# Crystals that contain phosphorus screened for a given minimum direct gap

The aim was to find which of 11 crystals that contain phosphorus had a minimum direct gap of 0.8 eV, within 0.1 eV. The minimum direct gap was calculated for one candidate at a time with HSE06@PBE in GPAW 26.7.0. Relaxation of the structures had been done with PBEsol, ahead of the calculations listed here. The candidates, with their mean atomic mass as already known:

| candidate | mean atomic mass (u) |
|---|---|
| LaAlAsP (Pmm2) | 67.9 |
| Al2Ga2Sb3P (Amm2) | 73.7 |
| Li3PS4 (I-42m) | 22.5 |
| Al2GaInP4 (Pmm2) | 45.3 |
| Li5PS4Cl2 (Amm2) | 22.1 |
| AlIn5P6 (P-4m2) | 65.6 |
| InB3P4 (I-42m) | 33.9 |
| AlGa2In3P6 (C2) | 58.1 |
| AuPTe2O8 (P2) | 50.9 |
| Al6SbAs3P2 (Cm) | 47.5 |
| Al4GaP5 (I-4) | 33.3 |

Earlier results for crystals that contain phosphorus showed that those with a higher mean atomic mass mostly had a smaller minimum direct gap. This guided the choice of candidates. First, Li3PS4 was calculated: 4.0 eV. Too high, so the search moved to a higher mean atomic mass, choosing Al2Ga2Sb3P at 73.7 u. It gave 0.8 eV. This was the crystal that was sought, and the search stopped after two runs.